Searching crystals of three elements for a wanted maximum zone-centre phonon frequency without LO shift

Which of these 13 crystals of three elements has a maximum zone-centre phonon frequency without LO shift of 537.16 cm⁻¹, within 20.00 cm⁻¹? The maximum zone-centre phonon frequency without LO shift is calculated with PBE+D3(BJ) in ABINIT, one candidate at a time. From earlier calculations, the candidates have the following values of volume per atom:

| candidate | volume per atom (Å³) |
|---|---|
| In2SeS (P-3m1) | 27.9 |
| SiPbP2 (R3m) | 25.4 |
| ZnSn3O4 (I4mm) | 17.1 |
| CdSnS2 (R3m) | 27.0 |
| Cs2SnI6 (Fm-3m) | 43.7 |
| Ga2TeSe (P3m1) | 27.1 |
| In2SeS (P-6m2) | 27.8 |
| Al2SeS (P-6m2) | 22.9 |
| AuSbS2 (P4mm) | 21.6 |
| LiHO (P4/nmm) | 8.4 |
| In2SbP (P-4m2) | 30.1 |
| AlInS3 (Cm) | 20.7 |
| BeBrCl (Pbam) | 24.6 |

Among crystals of three elements, a larger volume per atom has mostly gone with a lower maximum zone-centre phonon frequency without LO shift in earlier results, and the search uses that as a guide.

The first candidate is LiHO, with a maximum zone-centre phonon frequency without LO shift of 3768.86 cm⁻¹. Too high. We move to a larger volume per atom and try In2SbP (30.1 Å³), which gives 277.95 cm⁻¹. From the last two results, a straight line suggests a volume per atom of roughly 28.5 Å³. We try In2SeS (P-3m1) (27.9 Å³), the nearest remaining, and get 281.21 cm⁻¹. Too low. We move to a smaller volume per atom and try SiPbP2 (25.4 Å³), which gives 535.96 cm⁻¹. This crystal is the one we were after, and the search ends.